# Searching crystals that contain titanium for a chosen formation energy

We searched 14 crystals that contain titanium for one with a formation energy of −3.3983 eV/atom, within 0.1000 eV/atom, computing the formation energy of each candidate in turn with r2SCAN in the unnamed plane-wave code.

The table gives the known mean atomic mass of every candidate.

```
candidate             mean atomic mass (u)
ZrTiNi2 (Heusler)                     64.1
TiTaNbAl5 (P4/mmm)                    57.1
La2YTi3O9 (P4/mmm)                    43.6
HfTiCN (P4mm)                         63.1
TiCuPtW (P4mm)                       122.6
Ti2PtMoSi4 (Pm)                       62.4
TiWSi2Ge2 (Amm2)                      72.2
SrTiNiAs2 (I-4m2)                     68.8
Ti2GaP3 (P-6m2)                       43.1
SrSc2TiO6 (R32)                       32.1
TiWN (I4_1md)                         81.9
HfTiN2 (R3m)                          63.6
ZrHf2TiC2N2 (P4/mmm)                  68.5
TiNbGe4 (F222)                        71.9
```

Among crystals that contain titanium, a higher mean atomic mass has mostly gone with a higher formation energy in earlier results, and this guides which candidate to try. The search began with Ti2GaP3, with a result of −0.7254 eV/atom. The value is above the target, and the next candidate therefore has a lower mean atomic mass. For SrSc2TiO6, with 32.1 u, the result is −3.3624 eV/atom. SrSc2TiO6 meets the target with −3.3624 eV/atom, after two runs in total.